## Finding the biaxial strain in the (0001) plane at which Ga2In2AsP3 (R3m) reaches a target density

For Ga2In2AsP3 (R3m), the biaxial strain in the (0001) plane giving a density of 4.777 g/cm³ within 0.020 g/cm³ is located with GFN1-xTB calculations in tblite. The accessible settings are limited to -3, -1.5, 0, +1.5 and +3 %.

The calculation at 0 % comes first and gives 4.593 g/cm³. The current value is too low, and stretching a crystal usually lowers its density. Accordingly, −1.5 % is tried next and yields 4.687 g/cm³. A straight line through the last two runs reaches the target at about −2.9 %. The nearest available setting, −3 %, gives 4.783 g/cm³. This lies within tolerance, so the search stops after three runs.